### A search over crystals that contain tellurium for a set formation energy

Which crystal has a formation energy of -0.47 eV/atom, within 0.02 eV/atom? There are 12 crystals that contain tellurium to choose from. We calculate the formation energy for one at a time, with PET-MAD-S 1.6+D3(BJ) in UPET 0.3.1.

For every candidate we already know the mean atomic mass. The table gives it.

```json
[
  {"candidate": "Ga12Te9Se2S", "structure": "P31m", "mean atomic mass (u)": 90.63},
  {"candidate": "W2TeS3", "structure": "P-6m2", "mean atomic mass (u)": 98.58},
  {"candidate": "In4TeSe2S", "structure": "Cm", "mean atomic mass (u)": 97.11},
  {"candidate": "W2TeSe3", "structure": "P2_1/m", "mean atomic mass (u)": 122.03},
  {"candidate": "In4Te2SeS", "structure": "P3m1", "mean atomic mass (u)": 103.19},
  {"candidate": "GeSnTe3S", "structure": "P1", "mean atomic mass (u)": 101.03},
  {"candidate": "Bi2Te2Se", "structure": "R-3m", "mean atomic mass (u)": 150.43},
  {"candidate": "Ga6Te4SeS", "structure": "Cm", "mean atomic mass (u)": 86.65},
  {"candidate": "Mg4Te2SeS", "structure": "Pmm2", "mean atomic mass (u)": 57.93},
  {"candidate": "InTeCl", "structure": "P6_3mc", "mean atomic mass (u)": 92.62},
  {"candidate": "BiSbTeSe2", "structure": "P2/m", "mean atomic mass (u)": 123.26},
  {"candidate": "Hg4TeSe3", "structure": "P-43m", "mean atomic mass (u)": 145.86}
]
```

Earlier results for crystals that contain tellurium show that those with a higher mean atomic mass mostly have a higher formation energy. We use this to choose the next candidate.

We start with Mg4Te2SeS. The result is -1.30 eV/atom.

The result lies below the target. So we turn to W2TeSe3, which has a higher mean atomic mass of 122.03 u. Its value is -0.47 eV/atom.

Done. W2TeSe3 gives -0.47 eV/atom, which meets the target of -0.47 eV/atom.